**Screening crystals that contain strontium by band gap**

One at a time, 11 crystals that contain strontium are calculated with HSE06 in the unnamed code until one reaches a band gap of 5.940 eV, within 0.200 eV. The table lists the formation energy for each candidate, taken from earlier calculations.

| candidate | formation energy (eV/atom) |
|---|---|
| SrGeF6 (Fm-3m) | −3.211 |
| BaSrZr2O6 (Imm2) | −3.407 |
| SrRhAs (P6_3/mmc) | −0.916 |
| SrCd2O3 (Cmmm) | −1.406 |
| SrS3 (Aea2) | −1.131 |
| Sr2SiO4 (I4/mmm) | −2.884 |
| Ba2SrCaAg4Bi4 (C2/m) | −0.739 |
| Sr3SiO (Pnma) | −1.356 |
| Sr2NiCuAs2 (P-6m2) | −0.889 |
| Sr2SnO4 (Cmce) | −2.434 |
| BaSrAgSbO6 (I-4) | −1.670 |

Within crystals that contain strontium, earlier results indicate that the band gap is mostly smaller where the formation energy is higher. This guides which candidate comes next. Candidate one is Sr2SnO4, at 4.672 eV. A lower formation energy should raise the result, so Sr2SiO4 (−2.884 eV/atom) follows and gives 5.864 eV. With this result, the crystal sought is found after two runs.